Tuning the mean nearest-neighbour distance of ZrHf2Se4S2 (single layer) by biaxial strain in its plane

This entry seeks the biaxial strain in its plane at which ZrHf2Se4S2 (single layer) has a mean nearest-neighbour distance of 2.5853 Å. A deviation of 0.0010 Å is accepted. The runs use MACE-MPA-0+D3(BJ) in MACE 0.3.16. Each run must use one of the settings -2, -1, 0, +1 and +2 %.

A first calculation at 0 % yields 2.5995 Å. The result up to now is too high. The relevant fact is that stretching a crystal usually moves its atoms apart. This points toward -1 %. At -1 % the value is 2.5924 Å.

A linear estimate from the last two runs puts the target near -2.0 %. The run is made at -2 %, the closest setting. The result is 2.5855 Å. This value counts as a match for the target of 2.5853 Å. The search ends here.